I am looking for a crystal among 9 crystals that contain molybdenum whose maximum zone-centre phonon frequency without LO shift is 288 cm⁻¹, within 5 cm⁻¹. Each candidate is calculated in turn with GFN1-xTB in tblite. The mean nearest-neighbour distance of each candidate is known from earlier calculations and is listed below.

| candidate | mean nearest-neighbour distance (Å) |
|---|---|
| WMoSe4 (P-6m2) | 2.5474 |
| NbMo3Se4S4 (P3m1) | 2.4973 |
| WMoSe2S2 (P3m1) | 2.4825 |
| Ti7MoN8 (P2/m) | 2.0449 |
| LiMo3S6 (P-3m1) | 2.4532 |
| TiWMo2Se8 (P-6m2) | 2.5456 |
| Mo6SbSe8 (R-3) | 2.6354 |
| W3MoSe2S6 (Imm2) | 2.4338 |
| TaWMo2Se8 (P-6m2) | 2.5603 |

For crystals that contain molybdenum, those whose mean nearest-neighbour distance is larger have mostly had a maximum zone-centre phonon frequency without LO shift that is lower, according to earlier results. That guides which candidate comes next. The calculation for W3MoSe2S6, the first candidate, gives 429 cm⁻¹. Above target. The next choice is Mo6SbSe8, with a larger mean nearest-neighbour distance of 2.6354 Å, giving 289 cm⁻¹. The search is complete after two runs, since this crystal is the one that was looked for.